### Finding the share of In replaced by Al at which In8Sb3As2P3 (Pm) reaches a set estimated Vickers hardness

We look for the share of In replaced by Al that brings the estimated Vickers hardness of In8Sb3As2P3 (Pm) to 4.97 GPa, within 0.07 GPa, calculating each setting with PET-OMAD-S in UPET. We can only run the calculations at 12.5, 62.5, 87.5 and 100 %.

Run one is at 62.5 %. It gives 4.23 GPa.

Since the value is too low and one run cannot tell the direction, we also run at 87.5 %. The result is 4.76 GPa.

Following a straight line through the two latest results, the target should lie near 97 %. The run at 100 %, the nearest setting, gives 5.09 GPa.

The target of 4.97 GPa lies between the results for 87.5 % and 100 %, which are neighbouring settings, but neither result is within the tolerance. The closest is 100 %, with 5.09 GPa. A straight line between the two results reaches the target at about 95 %.